Our target is a formation energy of -2.1290 eV/atom, with a tolerance of 0.1000 eV/atom, somewhere among 16 crystals of space group I-4. We calculate the candidates one by one with PBEsol in the unnamed plane-wave code.

The following table gives the volume per atom for each candidate, as obtained in earlier calculations.

\begin{tabular}{lr}
\hline
candidate & volume per atom (Å³) \\
\hline
BaCaW2O8 & 14.7 \\
ZnCuAgGeS4 & 19.5 \\
MgAg2GeSe4 & 25.2 \\
Ga2CdSe4 & 25.2 \\
NbSbS4 & 27.9 \\
GaPO4 & 15.0 \\
LiGaSnS4 & 22.8 \\
LiIn2AgTe4 & 32.7 \\
Sm2NbVO8 & 12.5 \\
Ca2SiGeN4 & 12.4 \\
MgGaInTe4 & 32.7 \\
TiSiGe2N4 & 13.0 \\
InAu2BS4 & 19.3 \\
AlGaAg2S4 & 20.8 \\
TiZnCu2S4 & 18.4 \\
MnGaCu2Te4 & 26.4 \\
\hline
\end{tabular}

For crystals of space group I-4, earlier results suggest that the formation energy is mostly higher when the volume per atom is larger. The choice of candidates follows this trend.

1. Our first calculation, for NbSbS4, gives a formation energy of -0.3897 eV/atom.
2. The target lies below this result, so the search continues with GaPO4, which has a smaller volume per atom of 15.0 Å³. It yields -2.1788 eV/atom.

Since this matches -2.1290 eV/atom within the tolerance, the search ends with this crystal.